The search covers 12 crystals that contain arsenic. For each candidate, VASP 6.6.1 calculates the minimum direct gap with PBEsol. The target is 0.181 eV, with a tolerance of 0.030 eV.

Each candidate has a mean nearest-neighbour distance from earlier calculations. These values are collected in the following table.

```
candidate     structure  mean nearest-neighbour distance (Å)
Al3BiAsP           Imm2                               2.4832
Al4InAs2P3         Imm2                               2.4138
Al5GaAs6          P-4m2                               2.4587
Al2AsP            P-4m2                               2.4000
Ga4AsP3              Cm                               2.3611
B6As               R-3m                               1.7819
Al2SbAs            C222                               2.5202
Al2GaInAs3P          Pm                               2.4361
AlGa4InAs2P4         Cm                               2.3861
Na6AsPSe4S4          P1                               2.4476
GaIn3As2P2        P-4m2                               2.5232
Sr2Mg3As2O2      I4/mmm                               2.4497
```

In earlier results for crystals that contain arsenic, the mean nearest-neighbour distance and the minimum direct gap mostly move in opposite directions. Candidates with a larger mean nearest-neighbour distance are therefore expected to have a smaller minimum direct gap. This guides the choice. Al4InAs2P3 is calculated first. It gives 1.233 eV. The value is too high. GaIn3As2P2 is calculated next, because its mean nearest-neighbour distance of 2.5232 Å is larger. The result is 0.168 eV. This crystal is the one that was looked for. The search ends here.